### Selecting from crystals of three elements by band gap

Among 12 crystals of three elements, we looked for a band gap of 0.63 eV, within 0.07 eV. The band gap was computed with PBE in ABINIT 10.8.3 for one candidate at a time. Earlier calculations give the formation energy of every candidate. These values are listed below.

```
candidate,structure,formation energy (eV/atom)
Cd6Se5S,P3m1,-0.63
ZrNb5N6,P-3m1,-1.11
Zr5SnN8,F-43m,-1.22
CdCuF3,P2/m,-1.66
ZnCd3Se4,Cm,-0.63
MnSnO3,R3c,-1.47
Ga2SbAs,R3m,-0.22
Al5AgSe8,F-43m,-0.74
Al2CO,P-6m2,-1.20
Mo3PC2,R32,-0.14
Ag2PdSn,Heusler,-0.08
YNbO4,C2/c,-3.15
```

Earlier results for crystals of three elements show that those with a higher formation energy mostly have a smaller band gap. We used this to guide the choice.

The first calculation, for Ag2PdSn, gives 0.00 eV.

To raise the result, we chose Cd6Se5S, whose formation energy is lower (-0.63 eV/atom). This gives 0.57 eV.

The result is within the tolerance, so the search ends with this crystal after two runs.